To find a band gap of 2.36 eV within 0.09 eV among 12 crystals that contain aluminium, we calculated the candidates one at a time with r2SCAN in VASP. We already have the mean atomic mass for all candidates, as shown here:

```
candidate     structure  mean atomic mass (u)
AlO                Immm                 21.49
Nb6AlSb          F4_132                 88.27
Al3InSb2As2       P-4m2                 73.64
AlGa2As2N            Cm                 55.05
Al4Te3S           Pm-3m                 65.35
Ti2AlPt            P3m1                 79.45
Al2Ga2InAs5         R3m                 68.28
Al2Cu2TeSeS2         P1                 56.47
AlInSn4N2         P-6m2                 80.58
CaAl2C2           P-3m1                 23.61
AlAgTeS              C2                 73.63
AlB2N3           Cmc2_1                 15.10
```

Earlier results for crystals that contain aluminium show that those with a higher mean atomic mass mostly have a smaller band gap. This helps decide which candidate to try next.

1. The first candidate is Al4Te3S, with a band gap of 0.00 eV.
2. Too low. We move to a lower mean atomic mass and try CaAl2C2 (23.61 u), which gives 1.11 eV.
3. Since that is too low, we pick AlB2N3, whose mean atomic mass is lower at 15.10 u. Its result is 4.98 eV.
4. A straight line through the last two results puts the target at a mean atomic mass of about 20.86 u. Of the crystals left, AlO comes nearest (21.49 u) and gives 2.22 eV.

After four runs, the search ends without a match. Going by the results so far and the rule behind the search, the crystal we want should have a mean atomic mass between 15.10 u and 21.49 u, but none of the untried candidates falls in that range. The nearest result was AlO's, at 2.22 eV.